## Adjustment of the density of Ga2TeSe (P-6m2) by variation of the pressure

It is to be determined at which pressure a density of 5.802 g/cm³ ± 0.030 g/cm³ is obtained for Ga2TeSe (P-6m2). r2SCAN+D3(BJ) calculations are run in the unnamed plane-wave code for this. Runs can be performed at the following settings only: 0, 1, 2, 3 and 4 GPa.

The search is started at 0 GPa, where 5.246 g/cm³ results. It is known that pressure raises the density. With the current value too low, the search was therefore moved to 1 GPa, which gave 5.434 g/cm³. The last two runs are joined by a straight line, which meets the target at about 3.0 GPa. The nearest setting, 3 GPa, gives 5.708 g/cm³. From a straight line through the last two results, the target is expected near 3.7 GPa. The run is made at 4 GPa and gives 5.821 g/cm³. This result is accepted, as it falls within the tolerance of the target. The search required four runs.

The table below lists every run described above, in the order in which it was performed.

<table>
<tr><th>pressure (GPa)</th><th>density (g/cm³)</th></tr>
<tr><td>0</td><td>5.246</td></tr>
<tr><td>1</td><td>5.434</td></tr>
<tr><td>3</td><td>5.708</td></tr>
<tr><td>4</td><td>5.821</td></tr>
</table>